### Finding the biaxial strain in the (10-10) plane that gives GeSn2Te2Se (P-3m1) a target mean nearest-neighbour distance

Which biaxial strain in the (10-10) plane brings the mean nearest-neighbour distance of GeSn2Te2Se (P-3m1) to 2.9669 Å within 0.0010 Å? LDA runs in SIESTA decide it. Only -1.5, -1, -0.5 and 0 % are available as settings.

At 0 % the result is 2.9744 Å.

Stretching a crystal usually moves its atoms apart. With the value too high, this points to -0.5 %, which gives 2.9669 Å.

This is within tolerance, and the search ends after two runs.